At which biaxial strain in its plane does the work function of ZrSnSe4 (single layer) come to 5.96 eV, within 0.02 eV? This is determined here by calculations with RPBE, carried out in PySCF. The calculations start from structures that had previously been relaxed with PBEsol. Runs can be performed at -2.4, -1.2, 0, +1.2 and +2.4 %, and at no settings in between.

A first calculation at -1.2 % returns 5.77 eV. To learn which way the value moves, a second run is made at 0 %, since the result so far is too low. This run gives 5.87 eV. A straight line through the last two runs reaches the target at about +1.1 %. The nearest available setting is +1.2 %, which gives 5.95 eV. That value is close enough to the target of 5.96 eV, and no further runs are needed.

For reference, the runs described so far are listed below in the order of calculation.

```
strain (%)  work function (eV)
-1.2                      5.77
0                         5.87
1.2                       5.95
```